The question here is which of 12 crystals that contain tellurium reaches a minimum direct gap of 1.55 eV, give or take 0.05 eV. We calculated the minimum direct gap one candidate at a time, using HSE06 in VASP 6.6.1. We did not relax the structures in this step. They had already been relaxed with PBE.

Here is the mean atomic mass of each candidate, which is known before the search starts.

| candidate | mean atomic mass (u) |
|---|---|
| SnPbTeS (Cm) | 121 |
| BeCdHgTe3 (P3m1) | 117 |
| MgTe2 (Pa-3) | 93 |
| ZnCdTeSe (I2_12_12_1) | 96 |
| Rb2TeCl6 (Fm-3m) | 57 |
| ZnHgTeS (P3m1) | 106 |
| Pb6TeSe5 (P3m1) | 147 |
| GeSn2Te2Se (P-3m1) | 107 |
| MgCd4TeS4 (I-4m2) | 73 |
| GeSn2Te2Se (P3m1) | 107 |
| Sc2GeTe2Se2 (Imm2) | 82 |
| Cd2TeS (P-4m2) | 96 |

Our choice was guided by earlier results for crystals that contain tellurium, where those with a higher mean atomic mass mostly have a smaller minimum direct gap. We started with Sc2GeTe2Se2, which gives 1.07 eV. Since this is too low, the next candidate should have a lower mean atomic mass. We chose MgCd4TeS4 (73 u) and got 1.57 eV. This matches 1.55 eV within the tolerance, so the search is over.